This brief looks for the pressure at which MgZn2Cd2S5 (R3m) has a mean nearest-neighbour distance of 2.377 Å, to within 0.003 Å. The calculations use PBE and are run with the unnamed code. For reference, the available settings are 0, 2, 4 and 6 GPa, and no others.

Starting at 0 GPa, the calculation gives 2.422 Å. So far the result is too high, and pressure usually brings the atoms closer together. The search therefore continues with 4 GPa, and the value becomes 2.376 Å. This lies within the tolerance, so the search ends after two runs. By interpolation, the value would equal 2.377 Å at about 3.91 GPa.